### Which thickness of a film with (001) faces gives Na4ZnCdS4 (I222) the wanted minimum direct gap

Here is how I found the thickness of a film with (001) faces at which Na4ZnCdS4 (I222) has a minimum direct gap of 2.740 eV, to within 0.008 eV. All runs were done with r2SCAN in VASP. Runs are possible only at 5.4, 10.9, 16.3 and 21.8 Å, so that is the set of settings to choose from.

I started at 21.8 Å and got 2.719 eV. Because the run at the end of the range already gave too low a value, the remaining candidates all lay on one side of it. Of those, 10.9 Å was next, and it gave 2.776 eV. The results at 10.9 Å and 21.8 Å lie on either side of the target, so I ran 16.3 Å, which sits between them. It came out at 2.745 eV. Since this lies within the tolerance, the search was complete after three runs.

All of the runs described so far are listed below, from first to last.

```json
[
  {"thickness (Å)": 21.8, "minimum direct gap (eV)": 2.719},
  {"thickness (Å)": 10.9, "minimum direct gap (eV)": 2.776},
  {"thickness (Å)": 16.3, "minimum direct gap (eV)": 2.745}
]
```